This search uses PBEsol in VASP 6.6.1 to find the biaxial strain in the (0001) plane at which Ga6PN5 (P31m) reaches a volume per atom of 12.762 Å³ within 0.010 Å³. The available settings are 0, +0.5, +1 and +1.5 %. Any answer therefore has to be one of these values.

We begin at 0 % and obtain 12.571 Å³.

The result so far is too low. Since stretching a crystal usually gives it more volume, the next setting should lie on the side that corrects this, so we ran +0.5 %, which gave 12.667 Å³.

A linear estimate from the last two runs puts the target at roughly +0.99 %. The nearest setting available is +1 %, and the run there yields 12.764 Å³.

This result meets the target within the tolerance, so we stopped the search at this point.